# A target bulk modulus among crystals that contain carbon

The goal is to find, among 10 crystals that contain carbon, a crystal with a bulk modulus of 107 GPa. A deviation of 7 GPa is accepted. The bulk modulus of each candidate is computed separately with PET-MAD-S 1.6 in UPET. Earlier calculations provide one formation energy per candidate. The table lists these values.

```
candidate  structure  formation energy (eV/atom)
Ta2WCN2           Pm                     −0.6947
NbSiC2           R3m                     −0.0195
Zr4HfC2N3         Cm                     −1.6768
VMoC           I-4m2                     −0.2845
TiNb2C3        P-3m1                     −0.8302
Ti2Al3C4    P6_3/mmc                     −0.5632
NbVRuC         P-6m2                     −0.4004
ScTiCN           R3m                     −1.5024
Ge9C              Cm                      0.2181
HfWCN         P4/mmm                     −0.7409
```

Earlier results for crystals that contain carbon show that those with a higher formation energy mostly have a lower bulk modulus. This trend guides the choice of candidates. We start with HfWCN. The calculation gives 268 GPa. The result exceeds the target. So we choose Ge9C, whose formation energy is higher at 0.2181 eV/atom. Its result is 75 GPa. From a linear estimate through the last two points, the target lies at a formation energy of about 0.0591 eV/atom. NbSiC2, at −0.0195 eV/atom, comes closest and returns 196 GPa. The search does not find the wanted crystal. Its formation energy is expected between −0.0195 eV/atom and 0.2181 eV/atom, according to the results and the guiding rule. No untried candidate has a formation energy in that interval. The best result so far belongs to Ge9C, with 75 GPa. This conclusion rests on three runs in total.